Which of 9 crystals of space group P-4m2 has a band gap of 0.724 eV, within 0.070 eV? We calculate the band gap with MS2 in GPAW, one candidate after another. The calculations start from crystal structures relaxed with PBEsol.

For all candidates, the mean atomic mass is known in advance, as the following table shows.

```
candidate	mean atomic mass (u)
Zr2InBiTe2	126.91
CdZnS2	60.48
Cd2SeS	83.96
Hg2SeS	128.05
YAlN2	35.98
Zn2SeS	60.45
SnSiO4	35.13
NaLiHgTe2	97.14
SiGe2Sn	73.01
```

Earlier results establish a rule that holds for crystals of space group P-4m2: as the mean atomic mass rises, the band gap mostly falls. This rule steers the search.

The search starts at Hg2SeS, whose band gap is 0.000 eV.

Since the result is too low, the next candidate has a lower mean atomic mass. We choose NaLiHgTe2 (97.14 u) and obtain 0.711 eV.

This crystal meets the target of 0.724 eV, and the search stops.